### The surface energy across films with (001) faces and how to locate a target value

Using LAMMPS with rigid-ion Morse, we calculate the surface energy of one candidate at a time until one of the 11 films with (001) faces comes within 0.080 J/m² of 1.092 J/m².

The following table gives the mean nearest-neighbour distance for each candidate, as obtained in earlier calculations.

| candidate | crystal structure | film | mean nearest-neighbour distance (Å) |
|---|---|---|---|
| Ti2GeSnO8(001) | Immm | 9.8 Å | 1.8806 |
| Mg2ZnO3(001) | I4/mmm | 12.7 Å | 2.0989 |
| Ba2SnO4(001) | I4/mmm | 20.2 Å | 2.2598 |
| MgZr2O5(001) | Cmcm | 10.4 Å | 2.0135 |
| ZnGeO3(001) | Pnma | 10.0 Å | 1.8858 |
| GeO2(001) | P4_2/mnm | 7.3 Å | 1.7819 |
| MgSn2O5(001) | Cmcm | 10.2 Å | 1.9571 |
| ZrGeO4(001) | I4_1/a | 10.7 Å | 1.8222 |
| SrO(001) | rock salt | 15.4 Å | 2.5726 |
| NiO(001) | rock salt | 10.2 Å | 2.0893 |
| ZrSiO4(001) | I4_1/a | 10.6 Å | 1.7177 |

For films with (001) faces, earlier results give a useful rule: the mean nearest-neighbour distance and the surface energy mostly move in opposite directions, so a larger mean nearest-neighbour distance points to a lower surface energy. We let this guide the search. We begin with ZnGeO3(001), which gives 1.914 J/m². Too high. We therefore choose Mg2ZnO3(001), with a larger mean nearest-neighbour distance of 2.0989 Å, and obtain 1.100 J/m². This result agrees with 1.092 J/m² within the tolerance, and the search ends with this crystal after two runs.